Search over share of Bi replaced by Sn for the maximum gap near the Fermi level of BaMg2Bi2 (P-3m1)

Looking for the share of Bi replaced by Sn that gives BaMg2Bi2 (P-3m1) a maximum gap near the Fermi level of 1.08 eV (within 0.03 eV). Using r2SCAN in VASP 6.6.1. Settings are limited to 0, 8.33, 16.67 and 25 %. Other values cannot be run.

First run at 8.33 %: 0.95 eV. Under the target. A second setting is needed, 16.67 %. Result is 0.91 eV.

Wrong direction. Next: 0 %, on the other side. It gives 1.08 eV. That is within the tolerance. We stop here.